### Picking out one of the crystals that contain caesium by its minimum direct gap

Out of 9 crystals that contain caesium, which one has a minimum direct gap of 1.7 eV within 0.2 eV? Candidates are calculated one at a time with r2SCAN+D4 in VASP 6.6.1 to answer this. These calculations start from structures that had already been relaxed with PBEsol. Below are the candidates together with their mean atomic mass, which is known already.

| candidate | structure | mean atomic mass (u) |
|---|---|---|
| CsClO4 | P4_2/nmc | 38.7 |
| CsInO2 | P6_3/mmc | 69.9 |
| Cs2IBrO6 | Cm | 56.9 |
| CsAuBr3 | I4/mmm | 113.9 |
| CsAuCl3 | I4/mmm | 87.2 |
| CsAlSiO4 | Pna2_1 | 36.0 |
| Cs2SiSe4 | C2/m | 87.1 |
| CsAuI3 | I4/mmm | 142.1 |
| CsHClF | Ima2 | 47.1 |

Earlier results for crystals that contain caesium show that those with a higher mean atomic mass mostly have a smaller minimum direct gap, which helps guide the choice of the next candidate. Starting with Cs2IBrO6, the calculation gives 3.5 eV. That is too high, so the next candidate should have a mean atomic mass that is higher: Cs2SiSe4, with 87.1 u. It gives 2.3 eV. From a straight line through the last two points, the target should lie at a mean atomic mass of around 102.2 u. CsAuBr3, at 113.9 u, is the closest of those left and gives 0.4 eV. Drawing a straight line through the two most recent results suggests a mean atomic mass near 95.6 u, so the next candidate is CsAuCl3, with 87.2 u, which yields 0.7 eV. Unfortunately this one ends without a hit. Every result so far, read together with the rule that steered the search, points to a mean atomic mass between 87.1 u and 87.2 u, and none of the candidates we haven't tried yet lies in that range. For the record, Cs2SiSe4 came closest to 1.7 eV with 2.3 eV.